We vary the biaxial strain in the (0001) plane for InAg3Au (R3m). The goal is a volume per atom of 19.291 Å³, within 0.020 Å³. The calculations use SevenNet-l3i5 in SevenNet. Only a fixed set of settings is available. These are -1.5, -0.75, 0, +0.75 and +1.5 %.

We start at −1.5 %. The result is 19.025 Å³. The last result was too low. The next step follows from the fact that stretching a crystal usually gives it more volume. We therefore try 0 %. The run gives 19.219 Å³. A linear estimate from the last two runs points to about +0.56 %. We take the nearest setting, +0.75 %. The result is 19.334 Å³. Here the target of 19.291 Å³ lies between two neighbouring settings, 0 % and +0.75 %. Neither of their results is within the tolerance. Of the two, +0.75 % comes closest, at 19.334 Å³. Interpolating linearly, the target would be met at about +0.47 %.